This search looked for a crystal among 12 crystals of space group P4mm that contain palladium with a longitudinal speed of sound of 5.20 km/s, within 0.04 km/s. The longitudinal speed of sound was computed one candidate at a time, with PET-OMat-S in UPET 0.3.1. The table below gives the mean atomic mass of every candidate, which was known before the search.

```
candidate    mean atomic mass (u)
FeNi4Pd2Pt                   87.3
CoNi4Pd2Pt                   87.7
ZrInAuPd                    127.4
Fe2Pd3Pt3                   127.0
MnAlNiPd                     61.8
MnFe2Ni8Pd                   61.9
MnFe2Ni5Pd4                  73.8
Pd2SiGe                      78.4
MnFeNi9Pd                    62.1
MnCo2Pd                      69.8
MnFe3Pd2Pt2                 103.2
FeCo2Pd                      70.0
```

The choice was guided by earlier results for crystals of space group P4mm that contain palladium, in which a higher mean atomic mass was mostly found together with a lower longitudinal speed of sound.

I started with Pd2SiGe, which gave 4.69 km/s. Since the result was below the target, I moved to a lower mean atomic mass and took MnAlNiPd (61.8 u). This gave 5.18 km/s. This crystal was therefore the one sought, found after two runs.